This search concerns Li2Mg3Au (P-3m1): which biaxial strain in the (10-10) plane gives a strain normal to the plane of −0.383 %, within 0.080 %? Each run is a PBEsol calculation in GPAW. The settings available for the runs are -1.5, -0.75, +0.75 and +1.5 %, and no others.

We start at −1.5 % and get 0.825 %. The value so far is too high. Since a crystal that is stretched in a plane usually gets thinner across it, we move to −0.75 %, which gives 0.393 %. Following a straight line through the two latest results, the target should lie near +0.60 %. The run at +0.75 %, the nearest setting, gives −0.352 %. The value lies within the tolerance of the target, so no further runs are needed.